## A hunt through crystals that contain selenium for a given maximum zone-centre phonon frequency without LO shift

There are 12 crystals that contain selenium to choose from. We want one with a maximum zone-centre phonon frequency without LO shift of 477.14 cm⁻¹, give or take 10.00 cm⁻¹. Each candidate is calculated in turn with optB88-vdW in SIESTA 5.4.2.

Past calculations have worked out the mean nearest-neighbour distance for each of these crystals. The table below collects them.

```
candidate   structure  mean nearest-neighbour distance (Å)
Mg5TeSe2S2      I-4m2                               2.5706
Hg2TeSe           R3m                               2.7482
WSeO            P-6m2                               2.3360
WSe2         P6_3/mmc                               2.5739
Zn4TeSe3          R3m                               2.4917
In2SeS            R3m                               2.6460
TaSe2       CdI2 type                               2.6281
Cd2TeSe           R3m                               2.7265
GaCuSe2         I-42d                               2.4645
Al2SeS            R3m                               2.4227
ZrSeS            C2/m                               2.6125
WMoSe4          P-6m2                               2.5726
```

A rule of thumb guides the next pick. In earlier results for crystals that contain selenium, those with a larger mean nearest-neighbour distance mostly have a lower maximum zone-centre phonon frequency without LO shift.

We start with TaSe2. The result is 250.15 cm⁻¹.

The result is below the target. We turn to a crystal with a smaller mean nearest-neighbour distance: Al2SeS, at 2.4227 Å. Its result is 470.45 cm⁻¹.

So the search has found its crystal. It took two runs.